Screening films with (010) faces for a target electron affinity

The aim is to find which of 11 films with (010) faces has an electron affinity of 1.402 eV, within 0.060 eV. The electron affinity is calculated with HSE06 in VASP 6.6.1, one candidate at a time. The crystal structures used here had been relaxed beforehand with PBEsol. Earlier calculations provide the band gap for every candidate. These values are collected in the following table.

```
candidate         crystal structure             film  band gap (eV)
CaAgSb(010)                    Pnma            4.6 Å            1.0
Li2AgCl3(010)                  Immm           13.1 Å            4.4
Mg5Se2S3(010)                    Cm            4.1 Å            4.3
ScAl2InO6(010)               P2_1/c            7.7 Å            4.0
GaCuSeS(010)                     Cc           11.5 Å            2.3
AgBiO2(010)                    C2/m            8.8 Å            2.1
CsHClF(010)                    Ima2            3.4 Å            6.2
AlIn4Sb3As2(010)                 Cm            8.9 Å            1.6
TaVO5(010)                   P2_1/m            5.6 Å            3.5
Ge2SnTe2Se(010)                  Cm            4.2 Å            1.1
Si2Ge3Sn(010)                    Cm  6.1 Å, H-capped            2.1
```

In earlier results for films with (010) faces, candidates with a larger band gap have mostly had a smaller electron affinity. This is used here to narrow the choice. The search starts with AgBiO2(010). Its calculated electron affinity is 3.075 eV. As the result exceeds the target, we turn to a crystal with a larger band gap, namely CsHClF(010) (6.2 eV), which yields 1.373 eV. Its result matches the target of 1.402 eV within the tolerance, so the search stops after two runs with this crystal.